Strain along [0001] under uniaxial stress required for a given transverse strain in FeCoNi (P3m1)

The strain along [0001] under uniaxial stress at which FeCoNi (P3m1) attains a transverse strain of -0.19 %, within 0.05 %, is sought through calculations with PBEsol in VASP. The runs are restricted to -2, -1, +1 and +2 %.

Run one, at -2 %, gives 0.53 %. The value so far is too high. Since a crystal that is stretched in one direction usually shrinks across it, the next run uses +1 %, which gives -0.22 %. This meets the target within the tolerance and concludes the search.